**Which of the films with (11-20) faces has the wanted net spin moment per atom**

The question is which of 12 films with (11-20) faces reaches a net spin moment per atom of 0.4 μB within 0.1 μB. Each candidate gets its own PBE calculation in the unnamed code.

From earlier calculations I already have the density of states near the Fermi level for every candidate, listed below.

```
candidate            crystal structure                    film  DOS within 0.2 eV of the Fermi level (states/eV per atom)
CrNiTe2(11-20)                       –  8 Å, Te at the surface                                                       0.75
Co4Ni2Rh(11-20)                    R3m                   3.8 Å                                                       1.44
La2ScFeO6(11-20)                 P-6m2                   5.7 Å                                                       0.21
FeCuSeO(11-20)                    P3m1                   3.5 Å                                                       0.96
FeCo(11-20)                       R-3m                   8.9 Å                                                       1.19
Co3Ge2(11-20)                    P-6m2                   5.9 Å                                                       1.09
Co3Ag2Ru(11-20)                      –  8 Å, Ru at the surface                                                       1.23
CoCu(11-20)                    WC type                   5.0 Å                                                       1.05
CoW(11-20)                     WC type                   8.1 Å                                                       1.10
CrNiTeSe(11-20)                      –  8 Å, Se at the surface                                                       0.72
Co2Ni3Cu2(11-20)                   R3m                   3.7 Å                                                       1.31
Al3Ni2Pt2Ru3(11-20)                  –  8 Å, Ru at the surface                                                       0.77
```

I rely on a trend seen in earlier results for films with (11-20) faces: those with a higher density of states near the Fermi level mostly have a larger net spin moment per atom. The first candidate is CrNiTeSe(11-20), and its net spin moment per atom comes out as 0.7 μB. The result is too high. Next is La2ScFeO6(11-20), whose density of states near the Fermi level is lower at 0.21 states/eV per atom, and it gives 0.4 μB. So this is the one, found after two runs.